# A search of crystals of space group Cm for a given formation energy

Target: a formation energy of -0.4759 eV/atom, within 0.0200 eV/atom, among 17 crystals of space group Cm. Method: PBE+D3 in SIESTA 5.4.2, one candidate per run. Earlier calculations give the volume per atom for every candidate, as the following table shows.

```
candidate     volume per atom (Å³)
Ga5InSb3As3                   27.7
In5SbAs4                      30.6
MgZn2O3                       12.2
AlGaInSb3                     31.8
In3Sb3Te8Se                   31.6
AlGaIn2As4                    26.3
Cd5Pb3Te8                     35.0
BiSbTe2Se                     32.3
AlGa5N6                       11.5
Zn3Cd5Te8                     32.7
Sn4Se3S5                      24.7
AlGa5P6                       20.9
Bi2Sb2Te4SeS                  31.8
Zn3Cd4Te6Se                   31.5
AlGaInP3                      22.6
B2PN                           9.8
AlGaInN3                      12.6
```

Earlier results for crystals of space group Cm show that those with a larger volume per atom mostly have a higher formation energy. This guides the choice of the next candidate.

Candidate 1 is Cd5Pb3Te8, giving -0.3263 eV/atom.

Since the value is too high, the next crystal should have a smaller volume per atom. The choice is AlGaInSb3, at 31.8 Å³, and it yields -0.1354 eV/atom.

This runs against the rule of thumb: the result for AlGaInSb3 lies further from the target. The volume per atom is therefore not the only thing that matters, and the search proceeds. Because the last result exceeds the target, Sn4Se3S5 is taken next for its smaller volume per atom of 24.7 Å³. Its result is -0.4700 eV/atom.

That is within the tolerance, so this is the crystal the search was meant to find.